The aim is a Debye temperature of 344.37 K for Ga4SbAs2P (P-42m), within 3.00 K, and the share of Ga replaced by Al needed for it is determined by calculation (PBE, the unnamed code). Only the settings 0, 25, 50, 75 and 100 % are available for the runs.

A first run was made at 75 %, giving 357.77 K.

A second run at 100 % was needed, because the value was too high and one run alone gives no direction. It yielded 375.25 K.

Drawing a straight line through the last two results gives about 56 % for the target. At 50 %, the nearest setting available, 342.84 K was found.

This agrees with the target of 344.37 K within the tolerance. The search is therefore completed, after three runs.